This section shows how the share of In replaced by Ga needed for a density of 4.343 g/cm³ in InP (zinc blende) can be found by calculation. We accept a deviation of 0.030 g/cm³ and use PBEsol in VASP. Only the settings 0, 25, 50, 75 and 100 % are available for the calculations.

At 25 %, the calculated value is 4.657 g/cm³. So far the result is too high. To find out which direction lowers it, we try 50 % and obtain 4.522 g/cm³.

A straight line through the last two results reaches the target at about 83 %. The nearest available setting is 75 %, which gives 4.357 g/cm³. This lies within the tolerance, and we stop the search at this point.